# SnSiO4 (Cmmm): biaxial strain in the (001) plane required for a given band gap

Calculations with SCAN in GPAW 26.7.0 are used to find the biaxial strain in the (001) plane at which the band gap of SnSiO4 (Cmmm) equals 3.060 eV to within 0.030 eV. The crystal structures were relaxed with PBEsol beforehand. Only -2, -1, 0, +1 and +2 % are available as settings for the runs.

A first run at 0 % gives a value of 2.851 eV.

Since the value is too low and one run does not show the trend, the next run is at -2 %. Result: 3.224 eV.

By a linear estimate the target lies at about -1.1 %. The nearest setting, -1 %, is run next and gives 3.043 eV.

The search ends here, since the result is close enough to the target. Total: three runs.